Here 10 crystals of the CsCl type that contain platinum are checked one at a time for a bulk modulus of 185.08 GPa, to within 3.00 GPa, using PBEsol in VASP. From earlier calculations, we already know the volume per atom of every candidate. The table lists them.

<table>
<tr><th>candidate</th><th>volume per atom (Å³)</th></tr>
<tr><td>HfPt</td><td>17.756</td></tr>
<tr><td>ScPt</td><td>17.364</td></tr>
<tr><td>PtSi</td><td>14.125</td></tr>
<tr><td>PtSn</td><td>18.397</td></tr>
<tr><td>AlPt</td><td>14.330</td></tr>
<tr><td>PtBi</td><td>20.850</td></tr>
<tr><td>ZrPt</td><td>18.200</td></tr>
<tr><td>InPt</td><td>17.445</td></tr>
<tr><td>CePt</td><td>21.540</td></tr>
<tr><td>AuPt</td><td>16.001</td></tr>
</table>

We can use a trend seen before in crystals of the CsCl type that contain platinum: a larger volume per atom mostly comes with a lower bulk modulus. It points to the next candidate.

Candidate one is CePt, which gives 110.11 GPa. Since the result is too low, we turn to AuPt, which has a smaller volume per atom (16.001 Å³). It gives 222.48 GPa. The linear estimate is a volume per atom of about 17.845 Å³. HfPt, whose volume per atom is 17.756 Å³, comes nearest and gives 198.24 GPa. By a linear estimate, the target needs a volume per atom of about 18.709 Å³. Among the remaining crystals, PtSn is closest at 18.397 Å³. Its result is 142.85 GPa. Drawing a straight line through the last two results, the target should lie near a volume per atom of 17.908 Å³. The closest remaining candidate is ZrPt (18.200 Å³), which gave 184.32 GPa. This crystal meets the target, and we stop.